The task: find among 12 crystals of space group P6/mmm one whose maximum zone-centre phonon frequency without LO shift is 626 cm⁻¹, within 30 cm⁻¹. I worked through the candidates one at a time with PBEsol in VASP.

Here is the mean nearest-neighbour distance of each candidate, as found in earlier calculations.

```
candidate  mean nearest-neighbour distance (Å)
ScCo3B2                                   2.15
LaGa2                                     2.74
ScFe3B2                                   2.18
RbLi4La                                   3.27
Y2O3                                      2.27
LaTiAl4                                   2.75
YH2Cl                                     2.30
HfP2                                      2.52
Mo                                        2.53
CrB2                                      1.89
Li2LaAl3                                  2.77
La2O3                                     2.44
```

Earlier results offer a useful hint for crystals of space group P6/mmm. Those with a larger mean nearest-neighbour distance mostly have a lower maximum zone-centre phonon frequency without LO shift, so I chose with that in mind.

1. I began with HfP2 and got 297 cm⁻¹.
2. Since the value is too low, I chose ScCo3B2, with a mean nearest-neighbour distance of 2.15 Å, which is smaller. The result is 690 cm⁻¹.
3. By a straight line through the last two points, the target should lie at a mean nearest-neighbour distance near 2.21 Å. I chose ScFe3B2 (2.18 Å) and got 691 cm⁻¹.
4. Against the rule of thumb, the result for ScFe3B2 drifted away from the target. The mean nearest-neighbour distance alone does not decide, and I went on. Since the value is too high, I chose Y2O3, with a mean nearest-neighbour distance of 2.27 Å, which is larger. The result is 645 cm⁻¹.

This crystal fits the target of 626 cm⁻¹, and I stopped there after four runs.